The aim is to identify, among 12 crystals of 5 elements, one with a mean nearest-neighbour distance of 2.04 Å within 0.02 Å, and to this end the candidates are calculated one at a time with LDA in the unnamed code.

Each candidate's mean atomic mass is available beforehand and is given in the following table.

| candidate | mean atomic mass (u) |
|---|---|
| SrCaZr4Sn2O12 (I4/mmm) | 46 |
| TiNbW2Se4S4 (P-6m2) | 79 |
| LaZrAlPbO6 (F-43m) | 56 |
| SrCaTi4Pb2O12 (I4/mmm) | 46 |
| Cs2TiIBrCl4 (I4mm) | 74 |
| LaHfAlPbO6 (F-43m) | 65 |
| AlGa5As3P2N (Cm) | 56 |
| SrCaTiSnO6 (Pmm2) | 39 |
| NaLiTaNbO6 (R3) | 40 |
| LaTiAlPbO6 (F-43m) | 52 |
| TaNbW2Se4S4 (P-6m2) | 90 |
| YNbSiGeO8 (I-4m2) | 34 |

Among crystals of 5 elements, a higher mean atomic mass has mostly gone together with a larger mean nearest-neighbour distance in earlier results, which provides a guide for the search.

For the first candidate, YNbSiGeO8, the result is 1.75 Å. With the value too low, the next choice is LaTiAlPbO6, which has a higher mean atomic mass of 52 u and gives 2.05 Å. With this result, the crystal in question is identified as the one that was sought, after two runs in total.